The task is to tune the pressure for Ru (hcp) until its maximum zone-centre phonon frequency without LO shift is 257 cm⁻¹, give or take 1 cm⁻¹. Each run is a PET-OMAD-S calculation in UPET. Only 0, 1.5, 3 and 4.5 GPa can be used as settings.

First run: 0 GPa. Result: 254 cm⁻¹. As the first run was made at an end of the range and fell short, there is just one direction left to explore. Trying 1.5 GPa gives 258 cm⁻¹. That is close enough to 257 cm⁻¹. We stop here. To hit 257 cm⁻¹ exactly, the setting would be about 1.12 GPa. This is an interpolation between the runs.